The share of Se replaced by S at which ZrHfSe4 (single layer) reaches a set band gap

The task is to find the share of Se replaced by S at which the band gap of ZrHfSe4 (single layer) reaches 1.18 eV, within 0.03 eV. Calculations with PBE in VASP answer this. Calculations are available only at 0, 37.5, 62.5, 75 and 100 %.

A first calculation at 37.5 % yields 0.68 eV. The target is higher than this. To learn which way to go, a second run is made at 0 %. It yields 0.52 eV. This step went in the wrong direction. A run on the other side, at 62.5 %, gives 0.79 eV.

The last step went the right way but not far enough. The next run is at 75 %, further on. It gives 0.88 eV. The last step brought the value closer but not close enough. The search continues to 100 %. The result is 1.19 eV. The result matches the target of 1.18 eV within the tolerance. No further run is needed. An exact value of 1.18 eV corresponds to about 99.2 %, by interpolation between the runs.

The runs described above are listed below in the order in which they were made.

```
share replaced (%)  band gap (eV)
37.5                         0.68
0                            0.52
62.5                         0.79
75                           0.88
100                          1.19
```